The task is to find the biaxial strain in the (0001) plane at which InGaZnO4 (R3m) has a phonon-limited electron mobility at 300 K in the strained plane of 347.69 cm²/(V s), to within 0.80 cm²/(V s). Calculations with r2SCAN, performed in VASP 6.6.1, provide the answer. Mobilities combine HSE06 bands (VASP) with GGA electron–phonon couplings (Quantum ESPRESSO). Calculations can be carried out only at the following settings: -3, -2, -1 and 0 %.

At −2 %, the calculation yields 344.30 cm²/(V s). Too low so far. To find out which way the value moves, we try −3 % and obtain 334.26 cm²/(V s). The value has moved the wrong way. Going to the other side, the run at −1 % gives 347.62 cm²/(V s). The result falls within the tolerance, and the search stops after three runs.